Problem: at which biaxial strain in the (001) plane does the strain normal to the plane of TiTaMo4 (P2/m) reach 0.940 %, to within 0.200 %? We answer this with LDA calculations in SIESTA 5.4.2. Keep in mind that calculations are available only at -1.5, -0.75, +0.75 and +1.5 %, so the answer has to be one of these settings.

The calculation at -1.5 % comes out at 1.725 %. So far the result is too high. Recall that a crystal that is stretched in a plane usually gets thinner across it. Following that, we try +0.75 % next and obtain -0.752 %.

Drawing a straight line through the last two results, we expect the target at about -0.79 %. The nearest setting we can use is -0.75 %, and it gives 0.821 %. That is close enough to the target of 0.940 %, and the search ends after three runs.